The task here is to find the biaxial strain in the (001) plane at which SiSe2 (Ibam) has an in-plane stress of -0.3 GPa, allowing 0.1 GPa either way. The calculations use r2SCAN+D3(BJ) in GPAW 26.7.0. For this question, I am limited to -1.5, -0.75, +0.75 and +1.5 %.

At +1.5 % the calculation gives 0.4 GPa. My result is too high at this point. Since more stretching needs more tensile stress, the next setting should be -0.75 %. It gives -0.2 GPa. The result is close enough to the target, so I end the search after two runs.